Target: distance to the site's neighbours of PtSeS (C2/m) equal to 2.631 Å, within 0.009 Å. The share of Pt replaced by Sb needed is found from PBE+D3(BJ) calculations in the unnamed code. Only the settings 0, 8.33, 12.5 and 25 % are available for calculation.

Starting at 25 %, a value of 2.658 Å is found. The first run was made at an end of the available range and gave a value that was too high, so only settings on one side remain. 12.5 % was run next and gave 2.652 Å. Not far enough yet. The next run is at 8.33 %: 2.626 Å. This falls within the tolerance, so no further settings were tried. Interpolation between the runs puts the exact value of 2.631 Å at about 9.13 %.